In this protocol the share of Sb replaced by As is varied until the shear modulus of Al3GaSb4 (Pm), calculated with PBEsol in VASP, matches 30.8 GPa within 0.5 GPa. The setup permits computations at 0, 25, 50, 75 and 100 %, and no further settings are included in the series.

At 50 %, the starting point of the search, the result is 32.8 GPa. Since the value is too high and a single point cannot indicate which way to proceed, a second run at 75 % follows. It gives 35.4 GPa. The linear estimate from the last two runs places the target at roughly 31 %, so the next run is made at 25 %, the nearest setting available. It gives 30.6 GPa. This lies within the tolerance around the target of 30.8 GPa, so the search ends here after three runs.